Which of these 12 crystals that contain aluminium has a shear modulus of 26.1 GPa, within 2.0 GPa? To find out, I calculate the shear modulus for one candidate at a time with PET-OMat-S in UPET. Earlier calculations give the mean nearest-neighbour distance for every candidate, as follows:

```json
[
  {"candidate": "YScAlN3", "structure": "C2/m", "mean nearest-neighbour distance (Å)": 2.1611},
  {"candidate": "AlGaIn2Sb4", "structure": "I-4", "mean nearest-neighbour distance (Å)": 2.7441},
  {"candidate": "Al3Cu2Ir", "structure": "P4/mmm", "mean nearest-neighbour distance (Å)": 2.5895},
  {"candidate": "MgAl4As4Se", "structure": "R3m", "mean nearest-neighbour distance (Å)": 2.4850},
  {"candidate": "Al2Ga2Bi3As", "structure": "Fmm2", "mean nearest-neighbour distance (Å)": 2.6246},
  {"candidate": "Sc4AlRu3", "structure": "Im-3m", "mean nearest-neighbour distance (Å)": 2.8127},
  {"candidate": "Al8CoNi3", "structure": "Pm-3m", "mean nearest-neighbour distance (Å)": 2.4445},
  {"candidate": "AlAg", "structure": "NiAs type", "mean nearest-neighbour distance (Å)": 2.8162},
  {"candidate": "AlGa2Co2", "structure": "P-3m1", "mean nearest-neighbour distance (Å)": 2.4303},
  {"candidate": "AlCoCu", "structure": "I4mm", "mean nearest-neighbour distance (Å)": 2.4576},
  {"candidate": "KScAl2Au2", "structure": "Cm", "mean nearest-neighbour distance (Å)": 2.6993},
  {"candidate": "YAlGa2N4", "structure": "Pm", "mean nearest-neighbour distance (Å)": 1.9565}
]
```

Among crystals that contain aluminium, a larger mean nearest-neighbour distance has mostly gone with a lower shear modulus in earlier results. That helped decide which candidate to try.

1. The first calculation, for Al3Cu2Ir, gave 31.5 GPa.
2. Since the result is above the target, I moved to a larger mean nearest-neighbour distance and took Al2Ga2Bi3As (2.6246 Å), which gave 24.3 GPa.

Since that is close enough to 26.1 GPa, this crystal is the one the search was meant to find, and the search ends after two runs.